# Comparing films that contain gallium against a target electron affinity

Among 11 films that contain gallium, we look for one with an electron affinity of 3.4 eV, within 0.1 eV, calculating each candidate separately with HSEsol in VASP 6.6.1. Before these calculations, all structures were relaxed with PBEsol. For each candidate, the band gap is already available from earlier calculations.

| candidate | crystal structure | film | band gap (eV) |
|---|---|---|---|
| Ga2AsP(11-20) | R3m | 5.9 Å | 0.8 |
| AlGa2SbAs2(010) | Imm2 | 6.2 Å | 0.5 |
| Ga4InSbAs4(11-20) | R3m | 6.2 Å | 0.7 |
| GaInBP3(11-20) | P3m1 | 7.5 Å | 1.5 |
| GaSb(10-10) | wurtzite | 14.9 Å | 0.9 |
| GaIn2As3(100) | I-4m2 | 8.4 Å | 1.5 |
| Ga3SbAsP(11-20) | P3m1 | 6.1 Å | 0.7 |
| Ga3AlN4(010) | Cm | 7.9 Å | 3.2 |
| Ga3SbAs2(11-20) | P3m1 | 6.2 Å | 0.7 |
| Ga2BiAs(110) | – | 9 Å, As at the surface | 0.4 |
| GaInSb2(11-20) | P3m1 | 8.9 Å | 1.4 |

Within films that contain gallium, those with a larger band gap have mostly shown a smaller electron affinity in earlier results, and this guides the search.

Calculating GaSb(10-10) first gives an electron affinity of 3.9 eV. To bring the value down, the search moves to a larger band gap. With 1.5 eV, GaInBP3(11-20) is chosen, and it gives 4.0 eV. For GaInBP3(11-20), the result moved away from the target. This shows that the band gap is not the whole story. The search goes on from here. To bring the value down, the search moves to a larger band gap. With 3.2 eV, Ga3AlN4(010) is chosen, and it gives 3.4 eV. At 3.4 eV, Ga3AlN4(010) is close enough to 3.4 eV, so the search ends here after three runs.